For Y2Ga8Co (P4/mmm) we ask which strain along [001] under uniaxial stress gives a density of 6.80 g/cm³ within 0.01 g/cm³. The answer comes from a series of r2SCAN calculations carried out in the unnamed plane-wave code. Keep in mind that runs are possible only at -2, -1, 0, +1 and +2 %.

We begin with 0 %, which gives 6.77 g/cm³. At this point the value is too low. Recall that stretching a crystal usually lowers its density. Following this, we move to -2 %, which gives 6.83 g/cm³. A linear estimate from the last two runs puts the target near -1.0 %. We run at -1 %, the closest available setting, and get 6.80 g/cm³. This matches the target of 6.80 g/cm³ within the tolerance, so the search stops after three runs.